# Finding the biaxial strain in the (001) plane that gives Ti3Ta2CuRu4 (P4mm) a desired density

The aim here is to find the biaxial strain in the (001) plane at which Ti3Ta2CuRu4 (P4mm) has a density of 11.19 g/cm³ to within 0.01 g/cm³. We address this with PBEsol in VASP. Runs are available at -0.8, 0, +0.8 and +1.6 % and at no other settings.

Beginning at +1.6 %, we find 10.91 g/cm³. The value so far is too low. Since stretching a crystal usually lowers its density, the next run moved to 0 %, which gave 11.09 g/cm³. Following a straight line through the two most recent runs, we expect the target around -0.89 %. At -0.8 %, the nearest available setting, we obtain 11.18 g/cm³. This meets the target of 11.19 g/cm³ within the tolerance, which concludes the search.